Task: find the biaxial strain in the (001) plane that gives Zr2HfTi2N5 (C2/m) a mean nearest-neighbour distance of 2.1760 Å, within 0.0007 Å. The answer comes from SevenNet-0 calculations done in SevenNet. A run can be set up at -1, 0, +1 and +2 %, but not at any other setting.

The search starts at 0 %. The result is 2.1833 Å. The current result is too high, and stretching a crystal usually moves its atoms apart. The search therefore continues with -1 %, which gives 2.1758 Å. This is within the tolerance, and the search ends after two runs. Interpolated between the runs, 2.1760 Å itself lies at about -0.97 %.